The question is which of 10 crystals of space group R-3m that contain boron has a density of 5.5 g/cm³, within 0.1 g/cm³. I calculated the density for one candidate at a time, with PBEsol in VASP 6.6.1.

Below is the mean atomic mass of each candidate, known before the search.

```
candidate  mean atomic mass (u)
ScBN2                        21
Ti2NbB6                      28
ZrV2B6                       29
Zr2TaB6                      48
ZnB12C2                      15
Ti2TaB6                      38
Sc3BN4                       25
InBN2                        38
TaAl2B6                      33
Ti2VB6                       24
```

For crystals of space group R-3m that contain boron, earlier results link the two properties. Those with a higher mean atomic mass mostly have a higher density. I picked candidates on that basis.

1. I started with Zr2TaB6, which gives 8.2 g/cm³.
2. The result is above the target. I moved to a crystal with a lower mean atomic mass, TaAl2B6 with 33 u. It comes out at 6.4 g/cm³.
3. The last two results, on a straight line, reach the target at a mean atomic mass near 25 u. Among the candidates left, Sc3BN4 is nearest with 25 u. It comes out at 4.3 g/cm³.
4. A straight line through the last two results puts the target at a mean atomic mass of about 30 u. ZrV2B6 comes nearest among those left, at 29 u. It gives 5.6 g/cm³.

That matches the target of 5.5 g/cm³. The search ends with this crystal, after four runs.